The search here runs through 9 crystals of three elements, looking for a Debye temperature of 185 K within 5 K. Each candidate is calculated in turn with r2SCAN, using GPAW. The mean atomic mass of every candidate is already known and is listed below.

\begin{tabular}{lrr}
\hline
candidate & structure & mean atomic mass (u) \\
\hline
In4AsP3 & Pm & 78.39 \\
LiZnSb & half-Heusler & 64.69 \\
Li2AlPd & F-43m & 36.82 \\
NaAlTe2 & I-42d & 76.29 \\
NbCu3Te4 & I-42m & 99.24 \\
In2CdSe4 & I-4 & 93.99 \\
In2CdTe4 & I-4 & 121.78 \\
Al3GaSb4 & Pm & 79.71 \\
NaSnP & P6\_3mc & 57.56 \\
\hline
\end{tabular}

Previous results offer a hint for crystals of three elements: where the mean atomic mass is higher, the Debye temperature is mostly lower. Starting with LiZnSb, the calculation gives 296 K. Since the value is above the target, NbCu3Te4 follows, its mean atomic mass of 99.24 u being higher. It returns 164 K. The last two points suggest, along a straight line, a mean atomic mass near 93.74 u. Among those left, In2CdSe4 is closest at 93.99 u, and its result is 185 K. This crystal fits, and the search ends here.